Question: what pressure gives Ag (fcc) a lattice parameter a of 3.9679 Å, within 0.0040 Å? The runs below use PBEsol as implemented in GPAW. Runs are available at 0, 3, 6 and 9 GPa and at no other settings.

I start at 0 GPa and obtain 4.0524 Å. The value so far is too high. Since pressure usually shortens the lattice parameters, I moved to 3 GPa, which gives 4.0210 Å.

Fitting a straight line to the last two runs, I expect the target near 8.1 GPa. The run at 9 GPa, the nearest option, gives 3.9687 Å. It matches the target of 3.9679 Å within the tolerance. Search complete.